The aim is to find the strain along [110] under uniaxial stress that gives SrCaRu2O6 (I-42m) a volume per atom of 12.14 Å³, to within 0.02 Å³. Runs with PET-OMat-S in UPET 0.3.1 settle the question. Runs are available only at the following settings: -3, -1.5, 0, +1.5 and +3 %.

At 0 %, the starting point, the result is 12.05 Å³.

At this point the value is too low. We know that stretching a crystal usually gives it more volume. Following that, the next choice is +1.5 %, and the result is 12.14 Å³.

This result is close enough to the target of 12.14 Å³, and the search stops after two runs.